### Matching a wanted lattice parameter a within a set of crystals of the NiAs type

Among 12 crystals of the NiAs type, one with a lattice parameter a of 3.0045 Å, within 0.0500 Å, is sought. Calculations with rSCAN in GPAW are run one candidate at a time. The table below gives the mean atomic mass of each candidate, which is already known.

| candidate | mean atomic mass (u) |
|---|---|
| TiSb | 84.8 |
| PdSb | 114.1 |
| CdSe | 95.7 |
| SiGe | 50.4 |
| GaN | 41.9 |
| AlN | 20.5 |
| HfS | 105.3 |
| PtBi | 202.0 |
| SnSb | 120.2 |
| AlAs | 51.0 |
| NbS | 62.5 |
| PdBi | 157.7 |

We choose candidates using a trend in earlier results for crystals of the NiAs type. In these, the lattice parameter a is mostly larger when the mean atomic mass is higher.

1. The first candidate is AlAs. Its lattice parameter a comes out at 3.7599 Å.
2. The result is above the target. The next choice is AlN, with a lower mean atomic mass of 20.5 u. It gives 2.8224 Å.
3. Joining the last two results by a straight line points to a mean atomic mass near 26.4 u. GaN is nearest among those left, with 41.9 u, and gives 2.9719 Å.

This crystal is the one we looked for. The search ends here.